For 13 crystals that contain antimony, the question is which one has a maximum zone-centre phonon frequency without LO shift of 725.2 cm⁻¹, give or take 9.0 cm⁻¹. The maximum zone-centre phonon frequency without LO shift of each candidate is calculated in turn with MACE-MPA-0 in MACE. Listed below is the mean nearest-neighbour distance of the candidates, as found in earlier calculations.

| candidate | structure | mean nearest-neighbour distance (Å) |
|---|---|---|
| Ga3In2Sb5 | Imm2 | 2.7181 |
| Al3InSb2P2 | Pm | 2.4905 |
| Al2Ga2SbN3 | Pm | 2.0160 |
| BaNiCuSb2 | I-4m2 | 2.8012 |
| HgSb3 | Cu3Au type | 3.3629 |
| AlSb2AsP2 | I-4m2 | 2.5531 |
| TaNbSb2 | Imm2 | 2.8054 |
| Al2GaSb2As | Cm | 2.5529 |
| Al4SbAs2P | Pm | 2.4526 |
| Mn2AlSb | P2_1 | 2.5412 |
| BaMnPbSb | Imm2 | 3.1004 |
| AgSbS2 | R-3m | 2.7941 |
| GaInSbAs | P222_1 | 2.6237 |

The choice of candidates follows a pattern seen in earlier results for crystals that contain antimony: a larger mean nearest-neighbour distance mostly comes with a lower maximum zone-centre phonon frequency without LO shift.

A first calculation for BaMnPbSb yields a maximum zone-centre phonon frequency without LO shift of 162.9 cm⁻¹. That is too low, so a crystal with a smaller mean nearest-neighbour distance comes next: Al2Ga2SbN3, with 2.0160 Å. It gives 724.0 cm⁻¹. Here the search is complete. This is the crystal that matches 725.2 cm⁻¹.